This section determines, by r2SCAN calculations in GPAW 26.7.0, the biaxial strain in the (110) plane that brings the in-plane stress of Mg2Si (antifluorite) to -0.780 GPa with a tolerance of 0.100 GPa. The set of permitted settings is limited to -1, -0.5, +0.5 and +1 %, and any run must use one of these.

A first calculation at -1 % returns -1.474 GPa.

The value so far is too low. Since more stretching needs more tensile stress, the next setting lies on the side this indicates, and -0.5 % gives -0.722 GPa.

This is within tolerance of the target, so the search ends here.